The aim is to find, among 10 crystals of space group Ima2 that contain phosphorus, one with a lattice parameter a of 7.728 Å to within 0.100 Å. I compute the lattice parameter a for one candidate at a time using PBEsol in VASP 6.6.1.

The mean atomic mass is already known for every candidate and is listed below.

```
candidate,mean atomic mass (u)
In2PBr,85.1
GaAlP2,39.7
SrTaP2Cl,73.2
InBAsP,57.9
SrTaP2I,91.5
GaBP2,35.6
AlInP2,50.9
Al2AsP,40.0
TaPbP2Cl,97.1
SrTaP2Br,82.1
```

Earlier results for crystals of space group Ima2 that contain phosphorus show that those with a higher mean atomic mass mostly have a larger lattice parameter a. I use this trend to guide the choice of the next candidate.

For the first candidate, TaPbP2Cl, the calculation gives 9.923 Å.

Since the value is too high, the next candidate should have a lower mean atomic mass. I take AlInP2 (50.9 u), which yields 8.016 Å.

A linear estimate from the last two points gives a mean atomic mass of about 43.9 u. I therefore calculate Al2AsP, with 40.0 u the closest remaining, and get 7.883 Å.

With the result above the target, I move to GaBP2, whose mean atomic mass of 35.6 u is lower. The calculation gives 7.059 Å.

Drawing a straight line through the two most recent results, I place the target at a mean atomic mass of about 39.2 u. Among those left, GaAlP2 (39.7 u) lies nearest and gives 7.715 Å.

This crystal is the one sought, as its value is close enough to 7.728 Å to meet the tolerance.